# The share of In replaced by Al at which In8Te2Se3S3 (P3m1) reaches the wanted lattice parameter a

In this part we want to find the share of In replaced by Al at which the lattice parameter a of In8Te2Se3S3 (P3m1) reaches 3.9796 Å, within 0.0100 Å. To answer this we ran calculations with MACE-MPA-0+D3(BJ) in MACE. Our choice was restricted to the settings we could actually run, which were 0, 12.5, 50, 75 and 100 %.

The first run, at 100 %, gives 3.7506 Å. The value from the first run, at the extreme setting, was too low. With only one direction left to go, we moved on to 75 %. This run gave 3.8393 Å.

Following a straight line through the two latest points, the target should be at roughly 35 %. At 50 %, the closest setting available, we get 3.8921 Å. From a straight line through the last two runs we expect the target at about 9 %. The nearest setting is 12.5 %, giving 3.9799 Å. That lies within the tolerance of the target, so no more runs are needed.